The question is which of 14 crystals that contain selenium reaches a minimum direct gap of 1.5 eV, with a tolerance of 0.1 eV. Candidates are calculated individually with rSCAN in GPAW. Before the present calculations, each structure was relaxed with PBE.

The mean atomic mass is already known for every candidate and is listed below.

```
candidate      structure  mean atomic mass (u)
ZnCdSe2              R3m                  83.9
BeHg2Te2Se         I-4m2                 124.1
ZnSe            wurtzite                  72.2
ZnCd3Te2Se2           Cm                 102.0
Na2LiGa3Se3S3       P31m                  49.6
GaTlTeSe              C2                 120.2
AlCuSiSe4            I-4                  62.1
ZnHgTeSe            Pmm2                 118.1
Li3PSe2S2           Fmm2                  34.2
GaInSe2             I222                  85.6
AlGaCu2Se4           I-4                  67.5
Te5Se                 P2                 119.5
Cs2Zn3SeN2        P6/mmm                  71.1
Mg3ZnHg2Se6         P3m1                  84.4
```

The candidates are crystals that contain selenium. For such crystals that contain selenium, earlier results link a higher mean atomic mass with a smaller minimum direct gap in most cases. The choice relies on this link.

BeHg2Te2Se is calculated first and gives 0.3 eV. The value falls short of the target, so the search moves to a lower mean atomic mass. ZnSe, at 72.2 u, gives 1.7 eV. On a linear estimate, the target corresponds to a mean atomic mass of about 79.6 u. Among the candidates not yet tried, ZnCdSe2 is closest with 83.9 u. Its result is 1.1 eV. No remaining candidate has a mean atomic mass between 72.2 u and 83.9 u, which is where the results and the search rule place the wanted crystal. The search therefore ends without a match after three runs. Of the crystals computed, ZnSe came closest, with 1.7 eV.